Identifying a crystal with the required density among crystals that contain scandium

This section describes a search among 10 crystals that contain scandium for one whose density equals 3.30 g/cm³, within 0.10 g/cm³. Each candidate is calculated individually with RPBE in GPAW 26.7.0.

The known values of mean atomic mass for the candidates are given below.

| candidate | structure | mean atomic mass (u) |
|---|---|---|
| YScAl2O6 | R32 | 28.38 |
| ScAlCu2O4 | P-3m1 | 32.88 |
| ScSb | rock salt | 83.36 |
| ScIrSi3 | I4mm | 64.29 |
| ScAuSn | half-Heusler | 120.21 |
| ScN | rock salt | 29.48 |
| ScInN2 | P3m1 | 46.95 |
| ScAs | rock salt | 59.94 |
| ScBO3 | R-3c | 20.75 |
| ScAlGaBP4 | Pm | 34.55 |

Among crystals that contain scandium, a higher mean atomic mass has mostly been found together with a higher density in earlier results, and the search is directed accordingly. The first calculation is carried out for ScInN2 and yields a density of 5.01 g/cm³. The value lies above the target. The search therefore moves to ScBO3, whose mean atomic mass of 20.75 u is lower, and obtains 3.27 g/cm³. With this result the search is complete after two runs. The crystal matches 3.30 g/cm³ within the tolerance.